The aim of this search is to find the biaxial strain in the (001) plane at which the volume per atom of Si2GeO6 (C222) reaches 14.81 Å³, within 0.03 Å³. The question is answered with PBEsol calculations in VASP. The calculations are possible at the settings -3, -1.5, 0, +1.5 and +3 % and at no others.

At −3 %, the first run gives a value of 14.29 Å³. So far the value is too low. Since stretching a crystal usually gives it more volume, the next setting should lie on the side that corrects this, and −1.5 % was chosen. It gave 14.48 Å³. By a linear estimate from the two most recent runs, the target lies at about +1.1 %. The calculation at the nearest available setting, +1.5 %, gives 14.81 Å³. With this result the target of 14.81 Å³ is met within the tolerance, and the search ends.